A worked search through crystals that contain silicon for a given volume per atom

Here it is shown how one of 11 crystals that contain silicon can be found with a volume per atom within 0.500 Å³ of 13.706 Å³. Each calculation is made with PET-MAD-S 1.6 in UPET and covers a single candidate.

The table below gives the known mean atomic mass of all candidates.

| candidate | structure | mean atomic mass (u) |
|---|---|---|
| Si4GeSnC4 | P3m1 | 35.2 |
| TiNiSi | Pnma | 44.9 |
| Si3GeO8 | Cmmm | 23.7 |
| SiSnC | Cm | 52.9 |
| ZrTi2PdSi4 | Pm | 50.7 |
| Si5GeSb8 | Cc | 84.8 |
| Si4SnC5 | I-4 | 29.1 |
| Zr2Si | P-62m | 70.2 |
| Ni3IrSi8 | R-3m | 49.4 |
| Si2GeSn | Pm | 61.9 |
| SrPtSi | P2_13 | 103.6 |

Earlier results for crystals that contain silicon show that those with a higher mean atomic mass mostly have a larger volume per atom. This is used to guide the choice of the next candidate.

A value of 17.847 Å³ is obtained for SiSnC, the first candidate. The result lies above the target. For this reason Si4GeSnC4 is taken next, as its mean atomic mass is lower (35.2 u). A value of 13.196 Å³ is obtained. If a straight line is drawn through the last two results, the target is expected at a mean atomic mass of about 37.1 u. The closest candidate left is TiNiSi (44.9 u), for which 13.011 Å³ is obtained. With TiNiSi, the search has moved away from the target, contrary to the rule of thumb. Mean atomic mass is thus only a rough guide, and further candidates are tried. A higher mean atomic mass should bring the value up, so Ni3IrSi8 is chosen, with 49.4 u. Its result is 13.540 Å³. This result lies within the tolerance, and the search among the crystals is stopped here after four runs.